# Determination of the pressure at which GeSb2Te2Se2 (I-4m2) attains a specified mean nearest-neighbour distance

The pressure at which the mean nearest-neighbour distance of GeSb2Te2Se2 (I-4m2) reaches 2.86 Å, within 0.01 Å, is sought. It is determined by calculations with r2SCAN in VASP. No settings other than 0, 1, 2 and 4 GPa are available for runs.

A first calculation is made at 0 GPa, with the result 2.88 Å. Because pressure usually brings the atoms closer together, a value that is too high indicates on which side the search should continue. Accordingly, 1 GPa is tried next, and 2.86 Å is obtained. Agreement with the target within the tolerance is reached, and the search is closed, two runs having been made.